Progress on adjusting share of Sr replaced by Pb to bring the volume per atom of SrLiN (P4_2/mmc) to a target value

The question for SrLiN (P4_2/mmc) is at which share of Sr replaced by Pb its volume per atom reaches 17.626 Å³, within 0.030 Å³. We answer it with vdW-DF-C09 calculations in SIESTA. The setup allows runs at 0, 25, 50, 75 and 100 % only, and nothing in between.

A first run at 100 % yields 17.199 Å³. The first run already used the setting at the end of the range, and its value came out too low. Only settings on one side remain, so the next run used 50 %, which gave 17.611 Å³. This result is inside the tolerance, so the search is complete.